At which pressure does the lattice parameter c of NbN (wurtzite) reach 6.078 Å, within 0.002 Å? To answer this I ran calculations with PET-MAD-S 1.6 in UPET 0.3.1. As it stands, we can compute results at 0, 3, 6 and 9 GPa and at no other settings.

The first run, at 0 GPa, gave 6.098 Å.
It is known that pressure usually shortens the lattice parameters. As the value was too high, the next run used 3 GPa, and the result was 6.089 Å.
A linear estimate from the last two runs places the target at about 6.7 GPa. I ran the nearest available setting, 6 GPa, and obtained 6.077 Å.
With this result the target is met within the tolerance, after three runs.